Here we search for the biaxial strain in the (001) plane at which the volume per atom of HfO2 (rutile) equals 12.19 Å³ to within 0.03 Å³, using PBEsol in CP2K. The settings we can compute are limited to -0.8, 0, +0.8 and +1.6 %.

To begin with, we calculate at +1.6 % and get 12.52 Å³.

The value so far is too high. Since stretching a crystal usually gives it more volume, the next setting to try is 0 %, which gave 12.24 Å³.

The last step went the right way but not far enough, so we go further, to −0.8 %. That gives 12.11 Å³.

Neither −0.8 % nor 0 % gets within the tolerance of the target, although 12.19 Å³ sits between their results and the two settings are neighbours. The closer result belongs to 0 %, at 12.24 Å³. Drawing a straight line between the two results, the target would be reached at about −0.31 %.